**Protocol: the share of Cd replaced by Be needed for a target maximum gap near the Fermi level of CdSe (wurtzite)**

I want to find the share of Cd replaced by Be at which CdSe (wurtzite) has a maximum gap near the Fermi level of 0.595 eV, within 0.010 eV. For this, I run vdW-DF3-opt2 calculations in Quantum ESPRESSO. Before these calculations, I had relaxed the crystal structures with HSE06. My calculations are restricted to the settings 0, 5.56, 12.5 and 25 %, so I cannot evaluate any value in between.

I start at 0 %. The result is 0.488 eV.

Because the starting setting was already at the edge of the range and its result was too low, the search can only move in one direction. I take 12.5 % and obtain 0.725 eV.

A straight line through the last two runs reaches the target at about 5.6 %. The nearest available setting is 5.56 %, which gives 0.594 eV.

With this the target is met, and I close the search after three runs.